This part searches for a value of the share of Sn replaced by Si that brings the lattice parameter a of SnO2 (rutile) to 4.784 Å. Results within 0.030 Å count as a match. The method is MACE-MPA-0+D3(BJ), and the program is MACE. The set of possible settings is 0, 25, 50, 75 and 100 %, and no others can be run.

The search begins at 50 %. Here the result is 4.523 Å.

This value is too low. One run does not show which way to go. So a second run is made at 25 %. It gives 4.663 Å.

Following a straight line through the last two points, the target lies near 3 %. The next run is therefore at 0 %. It gives 4.794 Å.

This value is close enough to 4.784 Å. No further runs are needed.